Which biaxial strain in the (001) plane yields the wanted effective hole mass in RbKIBr (P4/mmm)

At what biaxial strain in the (001) plane does the effective hole mass of RbKIBr (P4/mmm) reach 1.422 mₑ, within 0.006 mₑ? Calculations with r2SCAN in Quantum ESPRESSO answer this. PBE was used for the relaxation that preceded these calculations. The choice of setting is limited to 0, +1.2, +2.4 and +3.6 %.

The first setting tried is +2.4 %. It yields 1.466 mₑ. This is too high. With a single run the direction is unknown, so we test +3.6 % and get 1.508 mₑ.

A linear estimate from the last two points gives about +1.1 %. We run the closest available setting, +1.2 %, and get 1.423 mₑ. Close enough to the target of 1.422 mₑ. The search ends after three runs.